## Crystals that contain gallium: search for a set band gap

The target was a band gap of 4.21 eV, within 0.10 eV, among 11 crystals that contain gallium. Each candidate was calculated separately with mBJ in VASP. The crystal structures had been relaxed beforehand with PBE. For all candidates, the mean atomic mass had been known in advance:

```
candidate          mean atomic mass (u)
Zn2GaIn3O8 (Cm)                   48.07
ZnGa2Cd2GeO8 (Cm)                 45.02
AlGaIn2Sb4 (P1)                  101.67
Sc2Al2GaN5 (C2/m)                 28.36
Al2GaIn2N5 (Cm)                   42.34
Ga2O3 (C2/m)                      37.49
GaAlSb2 (P-4m2)                   85.06
GaInO3 (I4/mcm)                   46.51
AlGaO3 (Cm)                       28.94
Ga2PN (P-4m2)                     46.11
Al2GaBN4 (Fmm2)                   23.82
```

The choice of candidates followed earlier results for crystals that contain gallium, in which a higher mean atomic mass mostly came with a smaller band gap.

The search started with Sc2Al2GaN5, for which the result was 2.01 eV.

This was too low, so a crystal with a lower mean atomic mass came next: Al2GaBN4, with 23.82 u. It gave 4.23 eV.

This crystal met the tolerance, and the search stopped after two runs.